**Matching a wanted maximum zone-centre phonon frequency without LO shift within a set of crystals of space group R-3m**

The search covered 9 crystals of space group R-3m, and the aim was a maximum zone-centre phonon frequency without LO shift of 189 cm⁻¹, within 20 cm⁻¹. The maximum zone-centre phonon frequency without LO shift was obtained for each candidate in turn with PBEsol in GPAW. Earlier calculations had already given the mean nearest-neighbour distance for every candidate. These values are collected below.

```
candidate,mean nearest-neighbour distance (Å)
CuIr,2.62
CoCu,2.46
NaBiS2,2.84
ZrCdN2,2.27
K2BrCl,3.16
TiTaSi2,2.53
LuAgO2,2.09
HfTaSi2,2.58
GeC,1.78
```

For crystals of space group R-3m, earlier work had found that the maximum zone-centre phonon frequency without LO shift tended to be lower when the mean nearest-neighbour distance was larger. This served as a guide in choosing candidates.

The first candidate was GeC, whose maximum zone-centre phonon frequency without LO shift came out at 960 cm⁻¹. Since the result was too high, the search moved to K2BrCl, a crystal with a larger mean nearest-neighbour distance of 3.16 Å. Its value was 150 cm⁻¹. Since the result was too low, the search moved to NaBiS2, a crystal with a smaller mean nearest-neighbour distance of 2.84 Å. Its value was 253 cm⁻¹. The search ended without a match. Taken together with the rule that had guided it, the results indicated that the desired crystal would have its mean nearest-neighbour distance between 2.84 Å and 3.16 Å, yet none of the candidates still untried fell within that range. The nearest value obtained was that of K2BrCl, at 150 cm⁻¹.